### Biaxial strain in the (010) plane and the in-plane stress of AlGaAsP (Pmm2)

For AlGaAsP (Pmm2), the biaxial strain in the (010) plane is sought that gives an in-plane stress of 2.0 GPa to within 0.4 GPa. Each setting is evaluated with PBE in VASP 6.6.1. Calculations are available only at -2.4, -1.2, +1.2 and +2.4 %, so the question can be answered only for these settings.

At -2.4 %, the initial calculation yields -3.9 GPa. As the result is too low and more stretching needs more tensile stress, the search moves to +1.2 %. That run gives 1.8 GPa. Since the target of 2.0 GPa is met within the tolerance, the search stops here.